## Searching crystals that contain titanium for a wanted density of states near the Fermi level

This entry follows a search through 10 crystals that contain titanium for a density of states near the Fermi level of 0.544 states/eV per atom, within 0.020 states/eV per atom. Each candidate is calculated in turn with LDA (VWN), using FLEUR. The crystal structures were relaxed with PBE before these calculations.

The candidates and their known values of mean atomic mass are listed below.

```
candidate  structure  mean atomic mass (u)
TiMo            Cmmm                 71.91
HfTiSi2         Cmmm                 70.63
ZrTi4N5         I4/m                 35.27
TiNbAl6         Cmmm                 37.83
TiTaSiGe      Pmn2_1                 82.38
TiSiGe          C2/c                 49.53
Ti2MnFe       P4/mmm                 51.63
TiAl2           Cmmm                 33.94
TiTaRu2       P4/mmm                107.74
ZrTi3NbN5       I4mm                 39.78
```

In earlier results for crystals that contain titanium, the ones with a higher mean atomic mass have mostly had a higher density of states near the Fermi level too. We use this to pick the next candidate.

The search begins with ZrTi3NbN5, at 0.409 states/eV per atom.

Since that is too low, we pick TiSiGe, whose mean atomic mass is higher at 49.53 u. Its result is 0.374 states/eV per atom.

TiSiGe didn't behave as the rule of thumb suggests, and the result drifted from the target. Other factors besides the mean atomic mass matter here, and we keep going. Since that is too low, we pick HfTiSi2, whose mean atomic mass is higher at 70.63 u. Its result is 0.541 states/eV per atom.

This is the crystal the search was after, found after three runs.